Using PET-OMat-S in UPET, I compute the lattice parameter a of one candidate after another among 10 crystals of space group P-4m2 that contain bismuth until one is at 4.839 Å to within 0.050 Å.

I list the known mean atomic mass of every candidate here:

```json
[
  {"candidate": "Ni2BiBr", "mean atomic mass (u)": 101.6},
  {"candidate": "LiNd2AgBi4", "mean atomic mass (u)": 154.9},
  {"candidate": "LaGdPt2Bi2", "mean atomic mass (u)": 184.0},
  {"candidate": "TaBiO4", "mean atomic mass (u)": 75.7},
  {"candidate": "Ba3Mg2Bi3", "mean atomic mass (u)": 135.9},
  {"candidate": "Ca2TiMnBi4", "mean atomic mass (u)": 127.4},
  {"candidate": "Li4Ag2BiSb", "mean atomic mass (u)": 71.8},
  {"candidate": "Ca2ScMnBi4", "mean atomic mass (u)": 127.0},
  {"candidate": "NbBiO4", "mean atomic mass (u)": 61.0},
  {"candidate": "BiSbO4", "mean atomic mass (u)": 65.8}
]
```

I go by a trend among crystals of space group P-4m2 that contain bismuth: a higher mean atomic mass usually comes with a larger lattice parameter a.

Starting with Ca2ScMnBi4, I get a lattice parameter a of 4.556 Å. Too low. I moved to LiNd2AgBi4, whose mean atomic mass is higher (154.9 u), and got 4.556 Å. The result is below the target, so I picked LaGdPt2Bi2, with a higher mean atomic mass of 184.0 u. Result: 4.864 Å. Good enough: this crystal meets the target, and it took three runs.